This memo records a search for the pressure at which Al3GaB2N6 (P3m1) has a volume per atom of 9.089 Å³, within 0.020 Å³, using PET-OMat-S in UPET. The set of permitted settings is 0, 2.5, 5 and 10 GPa. Runs outside this set are not possible.

Starting at 0 GPa, the calculation gives 9.300 Å³. Pressure lowers the volume per atom. With the value too high, this points to 2.5 GPa as the next setting. Result: 9.194 Å³.

A straight line through the last two runs reaches the target at about 5.0 GPa. The nearest available setting is 5 GPa, which gives 9.094 Å³. This satisfies the tolerance, so no further runs are needed. Total: three runs.